On the share of P replaced by Sb required for a given maximum zone-centre vibration frequency of InP (zinc blende)

Calculations with PBEsol, performed in VASP, are used to determine the share of P replaced by Sb at which InP (zinc blende) attains a maximum zone-centre vibration frequency of 317.7 cm⁻¹, to within 7.0 cm⁻¹. The set of settings at which calculations were possible is limited to 0, 25, 50, 75 and 100 %.

A first run is made at 50 %, giving 283.6 cm⁻¹.

This value is too low. Since a single run does not indicate in which direction to proceed, a second calculation is made at 0 %, which yields 317.2 cm⁻¹. The target is thus reached within the tolerance, and the search ends here.